Among 10 crystals that contain tantalum, the workflow searches for one with a volume per atom of 11.58 Å³ within 0.20 Å³. The volume per atom is obtained from LDA calculations in GPAW, one candidate at a time. The following table gives the mean atomic mass of every candidate, which is known in advance.

| candidate | structure | mean atomic mass (u) |
|---|---|---|
| ZrTaCN | P4/mmm | 74.55 |
| TiTaMo2 | Pmmm | 105.18 |
| TiTaGe2 | Amm2 | 93.52 |
| YTaO4 | P2/c | 55.64 |
| TaMnGe4 | C2/m | 87.73 |
| TaMo2N3 | P-6m2 | 69.15 |
| TaSiC2 | Pmm2 | 58.26 |
| TaCo3 | Cu3Au type | 89.44 |
| TiTaNb2 | Pmmm | 103.66 |
| TaAg | P4/nmm | 144.41 |

In earlier results for crystals that contain tantalum, the volume per atom mostly rises with the mean atomic mass, so that a higher mean atomic mass goes with a larger volume per atom. The candidates are chosen accordingly. The first calculation is for TiTaNb2. Its volume per atom comes out as 16.71 Å³. To bring the value down, the next candidate should have a lower mean atomic mass. The choice is YTaO4, at 55.64 u, which gives 11.65 Å³. This value matches 11.58 Å³ within the tolerance, so this crystal is the one that was looked for.